**Setting the density of AsPO4 (Pnma) by variation of biaxial strain in the (100) plane**

The aim is to find the biaxial strain in the (100) plane that brings the density of AsPO4 (Pnma) to 3.880 g/cm³, within a tolerance of 0.006 g/cm³. The calculations are carried out with r2SCAN+D3(BJ) in VASP 6.6.1. Calculations could be carried out only at the following settings: -3, -2, -1 and 0 %.

The initial run at 0 % returned 3.793 g/cm³. Given that stretching a crystal usually lowers its density, a value that is too low indicates on which side the next setting should lie. Accordingly, -1 % was chosen and gave 3.837 g/cm³. The last two results, joined by a straight line, indicate roughly -2.0 %. At -2 %, the closest setting, the result was 3.878 g/cm³. This result falls within the accepted tolerance around the target of 3.880 g/cm³. No further setting was tested.